I have 11 crystals of four elements to choose from and want one with a minimum direct gap of 1.01 eV, within 0.10 eV. The minimum direct gap is calculated with PBEsol in Quantum ESPRESSO 7.5, candidate by candidate.

From earlier calculations I already know the formation energy of each candidate:

| candidate | formation energy (eV/atom) |
|---|---|
| BaSrIN (R3m) | -1.23 |
| ScGa4InN6 (P3m1) | -0.65 |
| BaSrLi2Br6 (P4/mmm) | -1.95 |
| Ga2Cu2SeS3 (C2) | -0.57 |
| Sc3In4BN8 (P3m1) | -0.60 |
| BaTiAl2O6 (R32) | -2.78 |
| YAl2GaN4 (Pmmm) | -0.95 |
| CaZn2CdO4 (Pm) | -1.70 |
| AlIn2Sb2P (I-4m2) | -0.10 |
| Zr2HfTiO8 (C222) | -3.42 |
| Ba3Zr2TiO9 (P4/mmm) | -3.33 |

For crystals of four elements, earlier results suggest that the minimum direct gap is mostly smaller where the formation energy is higher. I let this guide the search.

I begin the search with Sc3In4BN8 and obtain a minimum direct gap of 0.44 eV. To bring the value up, I go to a crystal with a lower formation energy: BaSrIN (-1.23 eV/atom). It gives 1.51 eV. From the last two results, a straight line suggests a formation energy near -0.94 eV/atom. I take YAl2GaN4, the nearest of those left at -0.95 eV/atom, and obtain 1.98 eV. Contrary to the rule of thumb, YAl2GaN4 takes the value further from the target. Evidently the formation energy does not decide everything, and I continue. Since the value is too high, I choose a crystal with a higher formation energy, namely ScGa4InN6 at -0.65 eV/atom. Its result is 1.00 eV. So this is the crystal the search was after, and I stop here.